## Screening of crystals that contain sulfur for a target elastic constant C44

Among 8 crystals that contain sulfur, a crystal with an elastic constant C44 of 45.79 GPa, within 1.00 GPa, is sought. Candidates are calculated one after the other with SevenNet-0 in SevenNet.

The following table lists the formation energy of the candidates, taken from earlier calculations.

| candidate | structure | formation energy (eV/atom) |
|---|---|---|
| KVS2 | R3m | −1.01 |
| K2Al2SO3 | R-3m | −2.24 |
| ScGaAu2S4 | P-3m1 | −0.83 |
| Be4CdS5 | I-4m2 | −0.93 |
| ThSbS | P4/nmm | −1.39 |
| CuSbSO | R3m | −0.50 |
| BaHfSO2 | P4/mmm | −2.76 |
| CuInS2 | P6_3/mmc | −0.37 |

In choosing candidates, use is made of earlier results for crystals that contain sulfur, in which a lower elastic constant C44 was mostly found where the formation energy was higher. A first calculation was made for CuSbSO, giving 2.75 GPa. To bring the result up, a candidate with a lower formation energy is needed. The next calculation is for BaHfSO2, with a formation energy of −2.76 eV/atom, and gives 45.84 GPa. The result matches the target, 45.79 GPa, and this crystal is accepted. The search is completed after two runs.